# The pressure at which GaIn6SbAs6 (R3m) reaches a set lattice parameter c

Runs with PBEsol in VASP 6.6.1 are used to find the pressure at which GaIn6SbAs6 (R3m) reaches a lattice parameter c of 73.59 Å. A deviation of up to 0.03 Å is accepted. Calculations are available only at 0, 0.5, 1 and 1.5 GPa.

At 1 GPa, the first run gives 73.40 Å. A result that is too low calls for a change of setting. The change is chosen because pressure usually shortens the lattice parameters. 0.5 GPa is taken next. It yields 73.61 Å. The tolerance is met. The search took two runs in total. The runs interpolate to about 0.548 GPa for a value of exactly 73.59 Å.